Setting the volume per atom of TiO2 (anatase) by varying the uniaxial strain along x

The task is to find the uniaxial strain along x at which TiO2 (anatase) has a volume per atom of 11.41 Å³, to within 0.03 Å³. Each run uses r2SCAN in the unnamed code. Runs can only be done at 0, +1.37, +3.72 and +5.27 %. Nothing in between is available.

We start at +5.27 % and obtain 12.00 Å³. The value so far is too high. Since stretching a crystal usually gives it more volume, the next run moves to +3.72 %, which gives 11.82 Å³. A straight line through the two latest runs crosses the target at about +0.2 %. The run at 0 %, nearest to this, gives 11.40 Å³. This lies within the tolerance, and the search ends.